Among 12 crystals of 5 elements, we seek one whose band gap is 1.550 eV within 0.200 eV, calculating candidates one by one with PBEsol in VASP. The table below gives the mean atomic mass of each candidate, which is known in advance.

```
candidate             mean atomic mass (u)
ZrHfSnPbO6 (Imm2)                     69.2
Li4H8Br3ClO4 (Pm)                     18.7
KLaTaFeO6 (P4mm)                      51.1
MgCdWGeO6 (R3)                        48.9
Rb2Ti2Au2PN3 (Fmm2)                   73.4
Cd2Hg2TeSe2S (Pm)                    118.0
Sc4HfSi2GeO14 (Cm)                    32.3
Mg4SiGe2SnN8 (P1)                     31.3
Al3In3SbAs3P2 (P31m)                  69.5
Sr3ZrRuSnO9 (P3m1)                    47.9
AlGaIn2Sb2As2 (Fmm2)                  90.0
Ca2AgAu3Si2S8 (P2)                    68.2
```

Earlier results for crystals of 5 elements show that those with a higher mean atomic mass mostly have a smaller band gap, and this guides the choice of candidate. For Al3In3SbAs3P2, the first crystal calculated, the band gap is 0.720 eV. The value lies below the target, and KLaTaFeO6, whose mean atomic mass of 51.1 u is lower, is tried next. The result is 0.000 eV. The calculation for KLaTaFeO6 runs counter to the rule of thumb and takes the result further from the target. Clearly, the mean atomic mass is not the whole story, and the search continues. The next candidate, Mg4SiGe2SnN8, has a lower mean atomic mass, namely 31.3 u, since the last result was too low. Its value is 2.564 eV. Joining the last two results by a straight line suggests a mean atomic mass near 39.1 u. Among those left, Sc4HfSi2GeO14 (32.3 u) is the nearest and gives 4.420 eV. With Sc4HfSi2GeO14, the value has moved in the wrong direction, so factors other than the mean atomic mass must play a part. The search goes on. To lower the result, a candidate with a higher mean atomic mass is needed, and MgCdWGeO6 (48.9 u) is calculated next, giving 1.581 eV. This crystal therefore meets the requirement, and the search is complete.